The question is at which share of As replaced by P the Poisson's ratio of YAs (rock salt) reaches 0.2238. A tolerance of 0.0003 is allowed. Calculations with PBEsol in VASP 6.6.1 answer it. Only the following settings can be computed: 0, 25, 50, 75 and 100 %.

We start at 100 %. The result is 0.2211. An extreme setting was tried first. The value there is too low. Only one direction is left open. Setting 50 % is run next. It yields 0.2245. Between 50 % and 100 %, the value passes the target. So we run at 75 %. This gives 0.2228. The target 0.2238 lies between the results for 50 % and 75 %. No setting exists between these two. Neither result is within the tolerance. The best available is 50 %, giving 0.2245. A line through both results meets the target at roughly 60 %.